At which strain along [0001] under uniaxial stress does Zr4Al3C6 (P6_3/mmc) have a uniaxial stress of -4.6 GPa, within 0.9 GPa? This is determined with MACE-MPA-0 calculations in MACE. Only the following settings are available for runs: -3, -1.5, +1.5 and +3 %.

Starting at +3 % gives 9.2 GPa. The current value is too high, and more stretching needs more tensile stress. The search therefore moves to +1.5 %. The result there is 4.7 GPa.

From a straight line through the last two points, the target lies near -1.6 %. At -1.5 %, the nearest setting, the result is -4.8 GPa. The result lies within the tolerance, and no further runs are needed.